## Electron affinity across films with (10-10) faces: search for a target value

Among 9 films with (10-10) faces, I searched for one whose electron affinity is 3.43 eV to within 0.05 eV. Each candidate was calculated separately with PBE in GPAW 26.7.0 with local orbitals. From earlier calculations I already have the band gap for every candidate, as shown in the following table.

| candidate | crystal structure | film | band gap (eV) |
|---|---|---|---|
| SiC(10-10) | P6_3mc | 8.0 Å, H-capped | 2.83 |
| GaSb(10-10) | wurtzite | 7.6 Å | 0.61 |
| InP(10-10) | wurtzite | 14.5 Å | 0.90 |
| AlAs(10-10) | wurtzite | 7.0 Å | 1.66 |
| HgS(10-10) | wurtzite | 3.7 Å | 1.04 |
| MgZnO2(10-10) | R-3m | 3.5 Å | 1.42 |
| CdTe(10-10) | wurtzite | 4.0 Å | 1.88 |
| AlN(10-10) | P6_3/mmc | 8.6 Å | 1.79 |
| CdS(10-10) | wurtzite | 10.9 Å | 1.48 |

I guide the choice by a trend seen in earlier results for films with (10-10) faces: those with a larger band gap mostly have a smaller electron affinity.

My first calculation was for CdS(10-10). It gave 4.53 eV. To bring the value down, I picked SiC(10-10), with a larger band gap (2.83 eV), and got 2.10 eV. By a linear estimate from the last two results, the target corresponds to a band gap near 2.09 eV. The closest candidate left is CdTe(10-10), at 1.88 eV. It gave 3.42 eV. This crystal is the one I was looking for.